Which of 15 crystals that contain aluminium has an elastic constant C13 of 151.9 GPa, within 4.0 GPa? The elastic constant C13 is calculated with PBE in VASP, one candidate at a time.

Each candidate has a volume per atom from earlier calculations. These are listed below.

| candidate | structure | volume per atom (Å³) |
|---|---|---|
| Al5As2PN2 | R3m | 17.38 |
| Al5As2P3 | R3m | 21.90 |
| Al2InP3 | P3m1 | 22.59 |
| Al3NiCu | P3m1 | 14.39 |
| ScAlGaN3 | I4mm | 10.06 |
| Al4Sb2AsP | R3m | 26.05 |
| AlF3 | R-3c | 11.60 |
| Sc2AlBiO6 | R-3 | 12.67 |
| Al2RhRu | P4/mmm | 13.49 |
| Al4GaP5 | I-4 | 20.86 |
| Al2In3As4P | R3m | 26.44 |
| AlBAs2 | P-4m2 | 18.54 |
| AlGa3P4 | P-4m2 | 20.85 |
| AlInHgO4 | R3m | 12.94 |
| ScAlIn2O6 | P-6m2 | 12.27 |

Previous results on crystals that contain aluminium indicate that the elastic constant C13 is mostly lower when the volume per atom is larger. This trend directs the search.

For AlGa3P4, the first candidate, the elastic constant C13 is 54.8 GPa. Since the value is below the target, the search moves to a smaller volume per atom. ScAlGaN3, at 10.06 Å³, yields 151.9 GPa. With this result inside the tolerance, the crystal is identified and the search is complete after two runs.